Which strain along [001] under uniaxial stress brings the density of Zr3MoC4 (C2/m) to 6.94 g/cm³? We accept results within 0.01 g/cm³. Each run is done with SIESTA at the PBE level. Runs are only possible at 0, +1.5, +3 and +4.5 %.

We start at 0 %. The result is 7.06 g/cm³. So far the result is too high. From physics, stretching a crystal usually lowers its density. The next setting is chosen on the side this points to. +1.5 % gives 7.00 g/cm³. A straight line through the last two points hits the target near +3.0 %. Running at +3 %, the closest setting, gives 6.94 g/cm³. That is within the tolerance of the target. The search ends here.

Below is a record of each run. The first row is the first run made.

| strain (%) | density (g/cm³) |
|---|---|
| 0 | 7.06 |
| 1.5 | 7.00 |
| 3 | 6.94 |